**Tuning the density of ZrTi2Pb3O9 (Cmmm) by pressure**

I sought the pressure at which the density of ZrTi2Pb3O9 (Cmmm) comes to 8.07 g/cm³ with a tolerance of 0.02 g/cm³, running MACE-MPA-0 calculations in MACE at several settings. Calculations are available only at the following settings: 0, 2, 4, 6 and 8 GPa.

The first run, at 2 GPa, gives 7.96 g/cm³. The value so far is too low. Since pressure raises the density, I move to 6 GPa, which gives 8.15 g/cm³. Drawing a straight line through the two most recent points, I expect the target at about 4.3 GPa. The nearest setting I can use is 4 GPa, giving 8.06 g/cm³. This meets the target of 8.07 g/cm³ within the tolerance, which concludes the search.